**Biaxial strain in the (0001) plane required for a target minimum direct gap in Si3Ge3N8 (P-6)**

We want to find the biaxial strain in the (0001) plane that brings the minimum direct gap of Si3Ge3N8 (P-6) to 4.764 eV, within 0.010 eV. The minimum direct gap is calculated with HSE06@PBE, using GPAW. All calculations used structures that had been relaxed beforehand with PBEsol. Calculations can be run only at the following settings: -3, -2, -1 and 0 %.

The first run, at -1 %, gives 4.933 eV. Since the result is too high and the direction is not known from a single run, we try 0 %. This gives 4.763 eV. That result is close enough to 4.764 eV, and the search stops. An interpolation between the runs gives about -0.01 % as the setting for exactly 4.764 eV.